From a set of 11 point defects in crystals that contain antimony, a crystal with a defect formation energy of 1.044 eV, within 0.070 eV, is to be found. For this, MACE-MPA-0+D3(BJ) calculations in MACE are carried out on one candidate after another. For each candidate, the maximum shift of a host atom has already been calculated. The values are as follows.

| candidate | crystal structure | defect | max. shift of a host atom (Å) |
|---|---|---|---|
| Ga4In4SbAs7 | Amm2 | As vacancy (site 3 of 5), cell of 31 atoms | 0.659 |
| Sb2Te2Se | R3m | Te-on-Sb antisite (next to 6 Te), cell of 35 atoms | 0.095 |
| In5Sb2As3 | R3m | As-on-Sb antisite (site 1 of 2), cell of 30 atoms | 0.137 |
| AlGaSbAs | R3m | As-on-Ga antisite, +0.8% biaxial strain in the (0001) plane, cell of 28 atoms | 0.072 |
| Ga2In3Sb2As3 | R3m | As-on-In antisite (next to 1 As and 3 Sb), cell of 30 atoms | 0.159 |
| GaInSbP | Pmm2 | Ga vacancy, cell of 31 atoms | 0.528 |
| Sb2Te3 | Pnma | Te vacancy (site 3 of 3), cell of 39 atoms | 0.240 |
| Al2InSb3 | P3m1 | Cu interstitial, cell of 25 atoms | 0.228 |
| Sb2TeSe2 | R3m | Sb-on-Se antisite (6-fold site), +3% biaxial strain in the (0001) plane, cell of 35 atoms | 0.105 |
| AlIn3SbP3 | R3m | P-on-Al antisite, cell of 32 atoms | 0.258 |
| Al3In2Sb3P2 | R3m | In vacancy (next to 4 P), cell of 29 atoms | 0.173 |

Among point defects in crystals that contain antimony, earlier results indicate that a larger maximum shift of a host atom mostly goes with a higher defect formation energy. The search uses this as a guide.

The search starts with the Te-on-Sb antisite in Sb2Te2Se, for which the calculation gives 0.601 eV. Because the result lies below the target, the choice falls on a crystal with a larger maximum shift of a host atom, namely the In vacancy in Al3In2Sb3P2 (0.173 Å). The calculated value is 3.261 eV. The straight line defined by the two most recent results reaches the target at a maximum shift of a host atom near 0.108 Å. Accordingly, the Sb-on-Se antisite in Sb2TeSe2 is calculated next, its maximum shift of a host atom of 0.105 Å being the closest among those left. The result is 1.018 eV. The result matches the target of 1.044 eV within the tolerance, so this crystal is the one sought, found after three runs.